**Finding a specified maximum atomic spin moment among crystals of three elements**

This protocol describes a search through 15 crystals of three elements for a maximum atomic spin moment of 1.5 μB, within 0.1 μB. The candidates are calculated one by one with SIESTA at the PBEsol level. The calculations used structures that had first been relaxed with LDA. The following table gives, for each candidate, the density of states near the Fermi level as found in earlier calculations.

\begin{tabular}{lr}
\hline
candidate & DOS within 0.2 eV of the Fermi level (states/eV per atom) \\
\hline
Zn3CuO4 (C2/m) & 0.4 \\
MnFe2Si (Heusler) & 1.0 \\
FeCo5Pd2 (P3m1) & 0.9 \\
MnFeNi6 (P4/mmm) & 0.7 \\
CrCoAs (P4/nmm) & 0.9 \\
NbVO4 (I-4m2) & 0.6 \\
TaMnGe4 (C2/m) & 0.4 \\
Fe3Co2Pd2 (R3m) & 1.1 \\
MnRhP4 (P2/m) & 0.3 \\
Co5Pd2Pt (P3m1) & 0.9 \\
Fe3NiB2 (Fmm2) & 0.8 \\
TiVO4 (Cmmm) & 0.4 \\
CoNi2Pd3 (C2/m) & 1.3 \\
AlCo2Mo (Heusler) & 1.0 \\
TiNbO4 (P-4m2) & 0.7 \\
\hline
\end{tabular}

The choice is guided by earlier results for crystals of three elements. In those, crystals with a higher density of states near the Fermi level mostly show a larger maximum atomic spin moment.

The first candidate is TiVO4. Its maximum atomic spin moment comes out as 0.9 μB. Too low. The next candidate should have a higher density of states near the Fermi level, so we take NbVO4, whose density of states near the Fermi level is 0.6 states/eV per atom. Result: 1.6 μB. This value matches the target of 1.5 μB, so the crystal is the one sought, and we stop here.